Among 13 crystals that contain nickel, we look for a density of states near the Fermi level of 1.497 states/eV per atom, with a tolerance of 0.050 states/eV per atom. The density of states near the Fermi level is calculated with PBEsol in Quantum ESPRESSO, one crystal after another. For each candidate the mean nearest-neighbour distance is already known from earlier calculations:

```
candidate	mean nearest-neighbour distance (Å)
FeNi (P4/mmm)	2.4710
MnFeCo3Ni3 (P4mm)	2.4497
NiB (NiAs type)	1.9186
TaGaNi3Cu3 (Pmmm)	2.4868
Al4CoNi2Ru (Pmmm)	2.4898
MnNi2Sn (Heusler)	2.5815
NiAgPt2Si4 (Pm)	2.3871
Ni2Ge (P6_3/mmc)	2.3640
Ca2FeNiO6 (P4/mmm)	1.9851
LaNi2Si (R-3m)	2.4933
NiPt2Ru (P4/mmm)	2.6688
NiIr (R-3m)	2.5619
Al3Ni4Pt (Im-3m)	2.5015
```

In earlier results for crystals that contain nickel, a larger mean nearest-neighbour distance usually came with a higher density of states near the Fermi level. The search makes use of this.

1. We start with NiB, which gives 0.551 states/eV per atom.
2. Too low, so we pick a larger mean nearest-neighbour distance. For MnFeCo3Ni3, with 2.4497 Å, we get 1.143 states/eV per atom.
3. This is too low, so we go to a crystal with a larger mean nearest-neighbour distance: NiPt2Ru, whose mean nearest-neighbour distance is 2.6688 Å. It gives 1.531 states/eV per atom.

This is the crystal we were after, which ends the search after three runs.